**Minimum direct gap of AlB3N4 (Pmm2) as a function of pressure**

At which pressure does the minimum direct gap of AlB3N4 (Pmm2) reach 4.955 eV, within 0.020 eV? GLLB-SC calculations in GPAW 26.7.0 answer this. Before these calculations, all structures had been relaxed with PBE+D3(BJ). The answer is limited to the computed settings, which are 0, 1, 2, 3 and 4 GPa.

First run: 4 GPa, giving 4.868 eV. A value below the target at the end of the range leaves only one direction open. The run with 2 GPa comes next and gives 5.024 eV.

By linear estimate from the last two runs, the target lies near 2.9 GPa. The run at 3 GPa, the closest setting available, gives 4.944 eV. With this run the target of 4.955 eV is reached within the tolerance, after three runs in all.